Among 11 crystals of space group Cm, we look for a minimum direct gap of 2.6 eV within 0.1 eV. Candidates are run one after another, with WC in SIESTA.

Earlier calculations provide the following values of mean nearest-neighbour distance for the candidates.

| candidate | mean nearest-neighbour distance (Å) |
|---|---|
| Sc2Ge2Te3S2 | 2.66 |
| Mg7Te5SeS | 2.66 |
| MgCd5S6 | 2.50 |
| Sc5InN6 | 2.13 |
| In2SiGeO7 | 1.77 |
| Al2GaInO6 | 1.89 |
| Ta2O5 | 1.94 |
| AlGa2N3 | 1.92 |
| Cd4TeSe3 | 2.67 |
| TaNbAl2O8 | 1.87 |
| Ga4P3F3 | 2.11 |

Earlier results show a trend for crystals of space group Cm. A larger mean nearest-neighbour distance usually comes with a smaller minimum direct gap. We choose candidates with this in mind. For Cd4TeSe3, the first candidate, the minimum direct gap is 0.4 eV. Since the result is too low, the next candidate has a smaller mean nearest-neighbour distance: TaNbAl2O8, at 1.87 Å, giving 3.8 eV. A straight line through the last two results puts the target at a mean nearest-neighbour distance of about 2.15 Å. Of the remaining crystals, Sc5InN6 comes nearest (2.13 Å). It gives 1.8 eV. The linear estimate is a mean nearest-neighbour distance of about 2.03 Å. The closest remaining candidate is Ga4P3F3, at 2.11 Å, which gives 1.9 eV. Below target. Al2GaInO6 has a smaller mean nearest-neighbour distance, 1.89 Å, and gives 2.3 eV. No crystal was found. The wanted mean nearest-neighbour distance should fall between 1.87 Å and 1.89 Å, going by the results and the rule behind the search. None of the remaining candidates falls there. Al2GaInO6 came closest, with 2.3 eV. The target was 2.6 eV.